The task is to find the pressure at which TaSbO5 (Cmmm) has a volume per atom of 16.14 Å³, within 0.20 Å³. The runs use PBE in Quantum ESPRESSO 7.5. Only the following settings are available: 0, 5, 10 and 20 GPa.

A first calculation at 0 GPa yields 19.02 Å³. Because pressure lowers the volume per atom and the current value is too high, the next setting to try is 5 GPa. This yields 18.26 Å³. From the last two runs, a straight line puts the target at about 18.9 GPa. At 20 GPa the value is 16.01 Å³. The tolerance is met. The search stops here.